At which biaxial strain in the (001) plane does the maximum atomic spin moment of Nb2CrWN4 (Amm2) come to 1.401 μB, within 0.020 μB? Calculations with PBE in SIESTA 5.4.2 are used to answer this. Relaxation of the crystal structures had been done beforehand with PBEsol. The available settings were limited to -2, -1, 0, +1 and +2 %.

Starting at 0 %, the calculation gives 1.590 μB.

This is too high, and one run does not show which way to go, so a second run is made at +2 %. It gives 1.809 μB.

A straight line through the last two runs reaches the target at about −1.7 %. The nearest available setting is −2 %, which gives 1.401 μB.

With this value inside the tolerance, the search stops after three runs.